Finding a given band gap among crystals that contain germanium

Calculations with PBEsol in Quantum ESPRESSO are used, one candidate at a time, to find which of 10 crystals that contain germanium reaches a band gap of 1.434 eV, allowing 0.080 eV. The crystal structures used here had been relaxed beforehand with PBE. The candidates are listed below together with their known mean atomic mass.

\begin{tabular}{lrr}
\hline
candidate & structure & mean atomic mass (u) \\
\hline
Ti3Pt3SiGe2 & I-4m2 & 100 \\
ZrGeO4 & P-4m2 & 38 \\
HfSi2GeO8 & Pm & 36 \\
SrZrSi2Ge2 & Imm2 & 63 \\
ZrHfSiGeO8 & I-4m2 & 42 \\
SiGe & NiAs type & 50 \\
NiPdGe2 & P2\_1/m & 78 \\
Ge3N4 & I-43d & 39 \\
RuMoSiGe & Pmm2 & 74 \\
Ni3Ge & Cu3Au type & 62 \\
\hline
\end{tabular}

The choice is guided by earlier results for crystals that contain germanium, in which the band gap mostly falls as the mean atomic mass rises. First to be calculated is SiGe, which comes out at 0.000 eV. Since the result lies below the target, the next candidate should have a lower mean atomic mass. The crystal HfSi2GeO8, with 36 u, gives 1.912 eV. By a linear estimate from the last two results, the target corresponds to a mean atomic mass near 40 u. The closest remaining candidate is Ge3N4 (39 u), which yields 1.456 eV. The result lies within the allowed deviation from the target, and this crystal ends the search.